For LaH2 (fluorite), I need the biaxial strain in the (001) plane that brings the basal-plane product of resistivity and mean free path to 17.18 ×10⁻¹⁶ Ω m², within 0.04 ×10⁻¹⁶ Ω m². The runs use r2SCAN in the unnamed plane-wave code. I have no settings other than -1, -0.5, +0.5 and +1 % to work with.

The first run, at +0.5 %, gives 17.54 ×10⁻¹⁶ Ω m².

The value is too high, and one run gives no direction. Second run at -0.5 %: 17.17 ×10⁻¹⁶ Ω m². That is within the tolerance, so I stop here.